This memo reports a search for the biaxial strain in its plane at which WMoS4 (single layer) has a mean nearest-neighbour distance of 2.389 Å, to within 0.001 Å. All runs use LDA in SIESTA 5.4.2. Runs are available only at 0, +0.75, +1.5 and +2.25 %.

Run 1 was made at +0.75 % and gave 2.393 Å. The value so far is too high. Since stretching a crystal usually moves its atoms apart, the next run moves to 0 %, which gives 2.389 Å. This lies within tolerance of the target of 2.389 Å, and the search ends after two runs.